Required share of P replaced by Si for a target lattice parameter a in B6AsP5 (Cm)

For B6AsP5 (Cm), which share of P replaced by Si gives a lattice parameter a of 10.777 Å within 0.004 Å? Calculations with PET-MAD-S 1.6+D3(BJ) in UPET answer this. We can run at 0, 6.67, 10 and 20 % and at no other setting.

At 0 %, the first calculation gives 10.692 Å. Too low on the first run, which used an end setting. The remaining settings all lie on one side. Next: 10 %. Result: 10.722 Å. The last step went the right way but not far enough. Next is 20 %, further on. It gives 10.776 Å. The result is close enough to 10.777 Å. The search ends here, after three runs.